**Locating a crystal with a specified surface energy among films with (001) faces that contain tellurium**

This workflow searches 13 films with (001) faces that contain tellurium for a surface energy of 0.914 J/m², accepting results within 0.030 J/m². Each candidate is calculated in turn with PBEsol in the unnamed plane-wave code.

The mean nearest-neighbour distance of each candidate is known from earlier calculations and is listed below.

```
candidate,crystal structure,film,mean nearest-neighbour distance (Å)
YbTe(001),rock salt,12.5 Å,3.0429
In2Te(001),C2/m,12.6 Å,3.0055
GeTe(001),P4/nmm,4.4 Å,2.7559
TaTeS(001),I-4m2,5.2 Å,2.5114
RhAsTe(001),P2_13,6.2 Å,2.4470
La2BiTe(001),I4_1/amd,9.7 Å,3.1681
Sr5TeSe4(001),I4/m,12.6 Å,3.0786
Pb2TeSe(001),C2/m,14.5 Å,2.9804
Te11Se(001),C2,5.9 Å,2.9274
Tl2HgSiTe4(001),I-42m,10.5 Å,2.7866
FeSbTe(001),P2_1/c,17.6 Å,2.4724
ReTeS(001),F-43m,5.0 Å,2.4411
Y5AuTe4(001),I4/m,6.1 Å,2.9531
```

The search draws on a trend seen in earlier results for films with (001) faces that contain tellurium, where a larger mean nearest-neighbour distance mostly comes with a lower surface energy. First, Sr5TeSe4(001) is calculated, giving 0.365 J/m². Since the value is too low, FeSbTe(001) is tried next because of its smaller mean nearest-neighbour distance of 2.4724 Å. Its result is 0.928 J/m². As this falls within the tolerance, the search ends with this crystal after two runs.